At which number of layers does MoS2 (P6_3/mmc) have a band gap of 1.15 eV? A deviation of up to 0.05 eV is accepted. The search uses LDA (VWN) calculations run in FLEUR MaX-R8.1. Before these calculations, all structures were relaxed with PBE+D3(BJ). Calculations can be performed at 1, 2, 3 and 5 layers and at no other setting.

Run 1: 3 layers. Result: 0.95 eV. The value is too low. A single run cannot show the direction. So a second run is made at 1 layer, giving 1.78 eV. One result is above the target and one below, at 1 layer and 3 layers. The next setting, 2 layers, lies between them. It gives 1.14 eV. This value is within the tolerance around the target of 1.15 eV. The search is complete after three runs.